Here's the question. We have 13 crystals that contain hafnium. Which one has a Young's modulus of 85.21 GPa, within 10.00 GPa? We calculate the Young's modulus with PBEsol in the unnamed plane-wave code, one candidate at a time. Earlier calculations gave the volume per atom for every candidate. The table lists them.

<table>
<tr><th>candidate</th><th>volume per atom (Å³)</th></tr>
<tr><td>Li2HfWO6 (P4/m)</td><td>11.47</td></tr>
<tr><td>HfTi2C3 (I4/mmm)</td><td>10.75</td></tr>
<tr><td>HfTi3N2 (Amm2)</td><td>12.80</td></tr>
<tr><td>HfZn3Ga3 (R-3m)</td><td>17.43</td></tr>
<tr><td>Hf2SnO6 (C2)</td><td>23.21</td></tr>
<tr><td>HfH2 (I4/mmm)</td><td>8.47</td></tr>
<tr><td>Hf3TiSe8 (P1)</td><td>21.76</td></tr>
<tr><td>ZrHfRuN3 (P3m1)</td><td>10.78</td></tr>
<tr><td>Hf2InPt2Sb (I-42d)</td><td>20.97</td></tr>
<tr><td>HfWN (P3m1)</td><td>13.39</td></tr>
<tr><td>HfTiSi4 (F222)</td><td>14.82</td></tr>
<tr><td>HfTiN2 (P-6m2)</td><td>10.39</td></tr>
<tr><td>HfTi2WSi4 (Pmm2)</td><td>15.29</td></tr>
</table>

Earlier results for crystals that contain hafnium show a pattern. Those with a larger volume per atom mostly have a lower Young's modulus. We use that to pick the next candidate.

The first run is HfTi2WSi4, and it gives 189.84 GPa. The value is too high, so we move to a larger volume per atom. We take HfZn3Ga3 (17.43 Å³) and get 127.94 GPa. That's above the target. We go for a larger volume per atom: Hf2InPt2Sb, with 20.97 Å³. Result: 173.00 GPa. That's the wrong way for Hf2InPt2Sb, even though the rule of thumb said otherwise. So the volume per atom isn't everything. The search goes on. Because the result lies above the target, the choice falls on a crystal with a larger volume per atom, namely Hf2SnO6 (23.21 Å³). The calculated value is 14.34 GPa. Draw a straight line through the last two results. Target at a volume per atom of about 22.21 Å³. So we take Hf3TiSe8, whose volume per atom is 21.76 Å³. That gives 78.49 GPa. That is within the tolerance of the target. So we have found it, after five runs.